Which of the 12 crystals of three elements has a minimum direct gap of 5.379 eV, to within 0.200 eV? The minimum direct gap is calculated for one candidate at a time with RS-DDH in the unnamed plane-wave code. All structures were first relaxed with r2SCAN and then used unchanged in the calculations.

For all candidates, the mean atomic mass is available in advance:

```
candidate                  mean atomic mass (u)
AuBS2 (I-42d)                              68.0
Ag3AsO4 (R3c)                              57.8
CuBS2 (I-42d)                              34.6
LiBS2 (I-42d)                              20.5
BaTiO3 (Amm2)                              46.6
BaSnO3 (cubic perovskite)                  60.8
MgAl2O4 (spinel)                           20.3
SrMgO2 (Cmcm)                              36.0
Ag3PO4 (R3c)                               52.3
ZnGeO3 (R-3)                               37.2
BaSrO4 (Cmmm)                              48.2
SrZnO2 (Cmcm)                              46.2
```

The search draws on a trend seen in earlier results for crystals of three elements, where a higher mean atomic mass mostly comes with a smaller minimum direct gap.

The search starts with AuBS2. Its minimum direct gap comes out at 2.457 eV.

Since the value is too low, SrZnO2 is tried next because of its lower mean atomic mass of 46.2 u. Its result is 4.546 eV.

A straight line through the last two results puts the target at a mean atomic mass of about 37.5 u. Of the remaining candidates, ZnGeO3 comes closest (37.2 u), and it gives 5.322 eV.

That matches the target within the tolerance, and the search stops.